Among 10 films with (110) faces, which one has a surface energy of 1.8 J/m², to within 0.1 J/m²? Candidates are calculated one after the other with PBEsol in VASP. Values of the mean nearest-neighbour distance from earlier calculations are available for each candidate and are shown in the table below.

```
candidate,crystal structure,film,mean nearest-neighbour distance (Å)
Ni2Pt(110),I4/mmm,3.7 Å,2.3859
Al2CuAg(110),P4mm,9.9 Å,2.6290
AlSb(110),Cmcm,4.2 Å,2.6889
AlGaAu(110),half-Heusler,4.3 Å,2.6025
LuNiP(110),half-Heusler,10.2 Å,2.4299
Ti2N(110),I4_1/amd,4.4 Å,1.9549
TaAs(110),I4_1md,4.9 Å,2.5812
HfSnO4(110),I4_1md,9.6 Å,2.0089
HgSe(110),zinc blende,6.5 Å,2.6104
HfTiN2(110),P4/mmm,4.4 Å,2.1025
```

Previous calculations on films with (110) faces show a tendency for the surface energy to be lower when the mean nearest-neighbour distance is larger. This tendency informs the choice of the next candidate.

Starting with AlGaAu(110), the result obtained is 1.1 J/m². Since the result falls short of the target, the next candidate should have a smaller mean nearest-neighbour distance. Ni2Pt(110), at 2.3859 Å, is selected and yields 2.4 J/m². Fitting a straight line to the last two points gives a mean nearest-neighbour distance of roughly 2.4859 Å for the target. Among the candidates left, LuNiP(110), with 2.4299 Å, is closest. Its result is 1.7 J/m². This is the crystal that was sought, and the search concludes here.